Using Quantum ESPRESSO with PBEsol, I searched for the biaxial strain in its plane at which the mean nearest-neighbour distance of VCrCl6 (single layer) comes to 2.3472 Å, within 0.0008 Å. For this check, the available settings are 0, +0.75, +1.5 and +3 %, so the answer has to come from one of those.

Run 1 at +0.75 % comes out at 2.3338 Å.

The value so far is too low. Since stretching a crystal usually moves its atoms apart, the next run goes to +3 %, which gives 2.3467 Å.

Good enough. The search ends here, after two runs in total.